Among 14 crystals of two elements, I looked for one with a volume per atom of 16.66 Å³, within 0.70 Å³. I calculated the volume per atom with PBEsol+D4 in VASP, one candidate at a time.

Each candidate is listed below with its mean atomic mass, known in advance.

| candidate | structure | mean atomic mass (u) |
|---|---|---|
| TiPd | CsCl type | 77.14 |
| NiO | rock salt | 37.35 |
| TaSi2 | P6_422 | 79.04 |
| MoS2 | P6_3/mmc | 53.36 |
| PbSe | rock salt | 143.09 |
| SrCl2 | fluorite | 52.84 |
| GaN | zinc blende | 41.87 |
| WSi2 | P6_222 | 80.00 |
| CdSe | wurtzite | 95.69 |
| WGe | rock salt | 128.24 |
| CdSe | zinc blende | 95.69 |
| WSi2 | I4/mmm | 80.00 |
| CaO | I4_1md | 28.04 |
| CdS | zinc blende | 72.23 |

In my earlier results for crystals of two elements, those with a higher mean atomic mass mostly also have a larger volume per atom. I used this to guide the choice, but only within crystals of two elements. For the first candidate, CdS, I obtained 24.38 Å³. The result was above the target, so the next run was NiO, with its lower mean atomic mass of 37.35 u. It gave 8.62 Å³. A linear estimate from the last two results points to a mean atomic mass of about 55.14 u. Among those left, MoS2 with 53.36 u comes closest, and its result was 16.80 Å³. The value is close enough to 16.66 Å³, so this crystal is the one I wanted, found after three runs.